At which share of As replaced by P does the formation energy of Sc3B5As8 (Pm) reach −0.239 eV/atom, within 0.008 eV/atom? This is answered by calculations with PBEsol in the unnamed code. We can perform runs at 0, 12.5, 50, 87.5 and 100 %, but at no other settings.

A first calculation at 87.5 % returns −0.391 eV/atom. A second run at 12.5 % is needed, as the value is too low and one point alone cannot show which way to go. It yields −0.235 eV/atom. With this the target of −0.239 eV/atom is met within the tolerance, and the search is complete.